Adjusting thickness of a film with (110) faces in AlP (zinc blende) until the mean nearest-neighbour distance matches the target

Question for this entry: at which thickness of a film with (110) faces does the mean nearest-neighbour distance of AlP (zinc blende) come to 2.3617 Å (within 0.0008 Å)? I answer it with PET-OMat-S runs in UPET. I can only run the calculations at 5.8, 9.7, 13.6 and 17.5 Å.

First setting tried: 17.5 Å. Result: 2.3658 Å.
My starting point was already at the end of the range, and the result there was too high. That leaves only one direction to go, so the next run was 13.6 Å, which gave 2.3612 Å.
That matches 2.3617 Å within tolerance. Done.